Here the question is at what biaxial strain in the (010) plane the density of TaW6 (Fmmm) comes to 18.49 g/cm³ within 0.05 g/cm³, and it is answered by EAM calculations run in LAMMPS 22 Jul 2025. Runs are restricted to -2, -1, 0, +1 and +2 %.

The first run, at -2 %, gives 19.39 g/cm³.
Because stretching a crystal usually lowers its density, a result that is too high points to -1 % as the next setting. That run gives 19.15 g/cm³.
From a straight line through the two most recent results, the target should be met at roughly +1.7 %. At +2 %, the nearest available setting, the result is 18.48 g/cm³.
The result meets the target of 18.49 g/cm³ within the tolerance, which ends the search.